The biaxial strain in the (001) plane required for a chosen mean nearest-neighbour distance in MgZn2CdTe4 (Cm)

The task is to find the biaxial strain in the (001) plane that puts the mean nearest-neighbour distance of MgZn2CdTe4 (Cm) at 2.689 Å, with a tolerance of 0.001 Å. We calculate with PBE+D3(BJ), using SIESTA. The available settings are 0, +0.75, +1.5 and +2.25 %. There are no runs at any other setting.

First run, at 0 %: 2.674 Å. The value so far is too low. Since stretching a crystal usually moves its atoms apart, the next setting to try is +0.75 %, on the side that this points to. It gives 2.680 Å. The last step helped but fell short, so +1.5 % next. It gives 2.684 Å. A linear estimate from the last two runs gives about +2.44 %. The closest available setting is +2.25 %, and it gives 2.690 Å. That is close enough to 2.689 Å, within the tolerance, so the search ends after four runs.